**Matching a target shear modulus within a set of crystals that contain carbon**

Which of 12 crystals that contain carbon has a shear modulus of 68.4 GPa, within 4.0 GPa? Candidates were calculated one after another with PET-MAD-S 1.6 in UPET 0.3.1.

Values of the formation energy from earlier calculations are available for all candidates and are collected in the table below.

| candidate | formation energy (eV/atom) |
|---|---|
| Lu6ZnInC2 (P4/mmm) | -0.60 |
| Zr2Nb2CN (P4mm) | -0.73 |
| WCS (C2/m) | 0.23 |
| YB2C2 (P4/mbm) | -0.59 |
| Zr2Nb3C2N3 (I4mm) | -1.22 |
| Ge2Pb9C (P3m1) | 0.53 |
| B2CS (R3m) | -0.20 |
| GeSn3C2 (Cmc2_1) | 0.65 |
| TaV2Si3C6 (P3m1) | -0.15 |
| LuAl3C3 (P6_3/mmc) | -0.51 |
| GeSnPb3C3 (Pm) | 1.13 |
| Ge3C (Cm) | 0.51 |

In earlier results for crystals that contain carbon, those with a higher formation energy were mostly found to have a lower shear modulus, and the candidates were selected accordingly.

Starting with LuAl3C3, we obtain a shear modulus of 139.9 GPa. Next, Ge2Pb9C was chosen for its higher formation energy of 0.53 eV/atom, since the previous value was too high. It yields 9.5 GPa. From the last two results, a straight line meets the target at a formation energy of roughly 0.06 eV/atom. Among those left, WCS is nearest with 0.23 eV/atom, and its result is 119.4 GPa. Assuming a linear relation between the last two points, the target corresponds to a formation energy of roughly 0.37 eV/atom. Among the candidates left, Ge3C is closest at 0.51 eV/atom, and it yields 64.8 GPa. This crystal is therefore the one sought, and the search ended after four runs.